Locating the biaxial strain in the (010) plane at which Ti3NbO8 (P2/m) attains a given density

We sought the biaxial strain in the (010) plane at which the density of Ti3NbO8 (P2/m) reaches 4.73 g/cm³ to within 0.01 g/cm³, using r2SCAN calculations in VASP. Runs are available at -1, 0, +1 and +2 % and at no other settings.

An initial calculation at 0 % returned 4.67 g/cm³. The value obtained so far was too low. Since stretching a crystal usually lowers its density, the next run used -1 %, which gave 4.73 g/cm³. With this value inside the tolerance, the search was concluded.